We ask which of 11 crystals that contain oxygen has a band gap of 1.82 eV, within 0.08 eV. We compute the band gap for one candidate at a time with PBE in Quantum ESPRESSO 7.5. For each candidate, the formation energy is known from previous calculations. These values are shown below.

| candidate | formation energy (eV/atom) |
|---|---|
| Ru3WO8 (Cmmm) | -1.29 |
| Ca6SnPbO2 (Fm-3m) | -1.59 |
| ScIn3O6 (R-3) | -2.04 |
| SrCaNb2O6 (P4/mmm) | -2.79 |
| MgZn2Cd2CoO6 (Cm) | -1.31 |
| MnSO4 (Cmcm) | -1.43 |
| ZrHfTiSiO8 (Pmm2) | -3.04 |
| HfPb4O6 (R-3c) | -1.57 |
| NbPb2SbO6 (Amm2) | -1.65 |
| CaZnPt3O8 (R3m) | -1.06 |
| Ba3Ti2SnO9 (P4/mmm) | -2.77 |

In earlier results for crystals that contain oxygen, a higher formation energy usually accompanies a smaller band gap. Candidates are chosen with this in mind. The first candidate is MgZn2Cd2CoO6. Its band gap comes out as 0.00 eV. This falls short of the target. The next candidate has a lower formation energy. We choose Ba3Ti2SnO9, with -2.77 eV/atom, which yields 1.80 eV. This crystal is therefore the one sought, and the search ends.